Steering the mean nearest-neighbour distance of Al2Cu (I4/mcm) with the biaxial strain in the (001) plane

The goal is to find the biaxial strain in the (001) plane at which the mean nearest-neighbour distance of Al2Cu (I4/mcm) comes to 2.5431 Å, give or take 0.0009 Å. The tool for this is EAM, run in LAMMPS. The calculations could be run only at 0, +1, +2 and +3 %.

A first run at 0 % returns 2.5254 Å.

The result is too low. Basic physics says that stretching a crystal usually moves its atoms apart. This makes +1 % the sensible next setting. It returns 2.5307 Å.

The last two runs define a straight line. It hits the target at roughly +3.3 %. At +3 %, the nearest setting, the value is 2.5430 Å.

This meets the target closely enough, and the search ends.